Protocol: selecting one of the crystals that contain cadmium by its minimum direct gap

Which of 12 crystals that contain cadmium has a minimum direct gap of 0.5 eV, within 0.1 eV? I calculate the minimum direct gap candidate by candidate with PBE in GPAW 26.7.0. Before these calculations, I had relaxed the crystal structures with LDA.

I use the known mean atomic mass of each candidate, given in this table:

| candidate | mean atomic mass (u) |
|---|---|
| Mg2Cd2SeS3 (Pmm2) | 56.1 |
| Cd4TeSe3 (Cm) | 101.8 |
| CdPbSe2 (P3m1) | 119.4 |
| Cs2Cd2Sb2SeS5 (Cm) | 81.1 |
| Zn2Cd2SeS3 (Pmm2) | 66.3 |
| CdPbTeSe (P3m1) | 131.5 |
| Cd2TeSe (P3m1) | 107.8 |
| ZnCdSb3I (Cc) | 111.7 |
| ZnCdW2O8 (P2) | 56.1 |
| MgCd2HgTe4 (Pm) | 120.0 |
| CdTe (wurtzite) | 120.0 |
| CdHg5Te6 (C2) | 156.7 |

In earlier results for crystals that contain cadmium, the ones with a higher mean atomic mass have mostly shown a smaller minimum direct gap. This guides which candidate I try next.

1. I begin with CdPbTeSe and obtain a minimum direct gap of 1.1 eV.
2. With the result above the target, I go to a higher mean atomic mass and calculate CdHg5Te6 (156.7 u). It gives 0.5 eV.

This crystal is the one I was looking for, so the search ends here.